## Search for a specified band gap in crystals that contain arsenic

The aim is to find, among 13 crystals that contain arsenic, one whose band gap equals 0.924 eV within 0.050 eV. Candidates are calculated one at a time with G0W0@PBE, using VASP 6.6.1. The crystal structures had been relaxed with PBE before these calculations. Below, each candidate is listed with its known mean atomic mass.

```
candidate,mean atomic mass (u)
KAsF6 (R-3),29
Al4Sb3As (P-43m),69
Al3Ga3AsP5 (P1),43
Al4AsP3 (R3m),34
Al5As2P3 (R3m),38
RuOsAs4 (P2/m),98
Al4SbAs2P (Pmm2),51
Al2SbAs (Pmn2_1),63
AlGaIn2As2P2 (Pmm2),67
BaPbAsBr (Pmm2),125
Al4As3P (P-43m),45
Al3SbAs2 (I-4m2),59
Al3GaAs2P2 (Pmm2),45
```

Among crystals that contain arsenic, a higher mean atomic mass mostly goes with a smaller band gap, according to earlier results. The search uses this trend.

As the first candidate, AlGaIn2As2P2 has a band gap of 1.090 eV. The value is too high. We therefore turn to Al4Sb3As, whose mean atomic mass is higher at 69 u, and obtain 1.316 eV. The value for Al4Sb3As lies further from the target than expected from the mean atomic mass. This shows that the mean atomic mass is not all that counts. The search proceeds. Since the result exceeds the target, the next candidate has a higher mean atomic mass. This is RuOsAs4 (98 u), which gives 0.890 eV. This matches the target of 0.924 eV, so the search ends with this crystal.